Which biaxial strain in the (001) plane gives PdBi (Cmc2_1) the required volume per atom

We search for the biaxial strain in the (001) plane that brings the volume per atom of PdBi (Cmc2_1) to 22.161 Å³ within 0.010 Å³, using PBE in VASP. The setup permits calculations at -0.5, 0, +0.5 and +1 % and at no other settings.

A first calculation at 0 % returns 21.982 Å³. The current result is too low, and stretching a crystal usually gives it more volume. The search therefore tries +0.5 % next and obtains 22.070 Å³. From the last two runs, a linear estimate gives about +1.02 %. The closest setting is +1 %, and it gives 22.165 Å³. This is close enough to 22.161 Å³ to meet the tolerance, so no further runs follow.